# Search among films that contain nitrogen for a target ionisation energy

We have been working through 8 films that contain nitrogen to find one with an ionisation energy of 6.396 eV, within 0.100 eV, by calculating the ionisation energy of each candidate in turn with r2SCAN in GPAW. The table below lists the mean nearest-neighbour distance of the candidates, taken from calculations carried out earlier.

| candidate | crystal structure | film | mean nearest-neighbour distance (Å) |
|---|---|---|---|
| BN(110) | zinc blende | 3.8 Å | 1.481 |
| InN(10-10) | wurtzite | 12.2 Å | 2.109 |
| InAlN2(001) | – | 8 Å, In at the surface | 2.020 |
| Si2GeN4(010) | P2_1/m | 4.4 Å | 1.697 |
| AlN(110) | zinc blende | 9.3 Å | 1.845 |
| In2AsN(100) | Pmn2_1 | 5.8 Å | 2.229 |
| Al7As5N2(110) | – | 14 Å, N at the surface | 2.234 |
| YN(110) | rock salt | 6.9 Å | 2.227 |

For films that contain nitrogen, previous results indicate that the ionisation energy tends to be lower where the mean nearest-neighbour distance is larger, and the choice of the next candidate followed this trend. The first candidate was InN(10-10), whose ionisation energy came out as 5.200 eV. As that fell short of the target, AlN(110) followed, a crystal with a smaller mean nearest-neighbour distance (1.845 Å), and it gave 5.828 eV. The result was too low. We therefore chose a candidate with a smaller mean nearest-neighbour distance, Si2GeN4(010) with 1.697 Å, and obtained 6.088 eV. Drawing a straight line through the two most recent results points to a mean nearest-neighbour distance of roughly 1.522 Å. Among the candidates left, BN(110) lies closest, at 1.481 Å, and its calculation returned 6.466 eV. The search therefore stopped with this crystal as the one being looked for.